The aim is to find the pressure at which the density of Sr2TiO4 (I4/mmm) reaches 5.45 g/cm³, within 0.03 g/cm³, using rigid-ion Morse calculations in LAMMPS 22 Jul 2025. Runs are possible only at the following settings: 0, 5, 10 and 15 GPa.

Starting at 0 GPa, the calculation gives 4.92 g/cm³. So far the result is too low. It is known that pressure raises the density. Following this, the search moves to 5 GPa and obtains 5.11 g/cm³. The linear estimate through the last two points is about 13.9 GPa. At 15 GPa, the nearest setting available, the result is 5.43 g/cm³. This lies within the tolerance, so the search ends here.